Target: a maximum zone-centre phonon frequency without LO shift of 986.1 cm⁻¹ for GaBPN (P-6m2), within 4.0 cm⁻¹. The setting varied is biaxial strain in the (0001) plane, and each run uses LDA in CP2K 2026.2. The available settings are limited to -1, -0.5, 0, +0.5 and +1 %.

A first run at −1 % yields 1024.9 cm⁻¹. An extreme setting was tried first and gave too high a value. The remaining options all lie on one side, so −0.5 % comes next: 1006.0 cm⁻¹.

A straight line through the last two runs reaches the target at about +0.03 %. The nearest available setting is 0 %, which gives 987.5 cm⁻¹. That is close enough to 986.1 cm⁻¹, and the search finishes here.